This memo tracks a search over 11 films with (111) faces. Target surface energy: 0.97 J/m², within 0.10 J/m². Runs use MACE-MPA-0 in MACE, one crystal at a time.

The candidates and their mean nearest-neighbour distance, as found in earlier calculations, are as follows.

```
candidate	crystal structure	film	mean nearest-neighbour distance (Å)
K(111)	bcc	7.6 Å	4.58
Cu3Au(111)	Cu3Au type	10.9 Å	2.63
TiNi3(111)	Cu3Au type	8.2 Å	2.49
TaCo3(111)	Cu3Au type	6.2 Å	2.56
Co3Au(111)	Cu3Au type	4.2 Å	2.46
Zr3Al(111)	Cu3Au type	10.1 Å	2.98
PdRu3(111)	Cu3Au type	8.7 Å	2.62
Ni(111)	fcc	8.0 Å	2.48
PtSn2(111)	fluorite	3.7 Å	2.83
Cs2WCl6(111)	Fm-3m	6.1 Å	2.68
ScIn3(111)	Cu3Au type	10.3 Å	3.12
```

In earlier results for films with (111) faces, mean nearest-neighbour distance and surface energy mostly move in opposite directions. A larger mean nearest-neighbour distance points to a lower surface energy. The next candidate is picked on that basis.

We start with Co3Au(111). Result: 1.42 J/m². Too high, so we look for a larger mean nearest-neighbour distance. PtSn2(111) has 2.83 Å. It gives 0.52 J/m². A straight line through the last two results puts the target at a mean nearest-neighbour distance of about 2.65 Å. Of those left, Cu3Au(111) comes nearest (2.63 Å). It gives 0.99 J/m². This crystal fits the target 0.97 J/m². The search ends here, after three runs.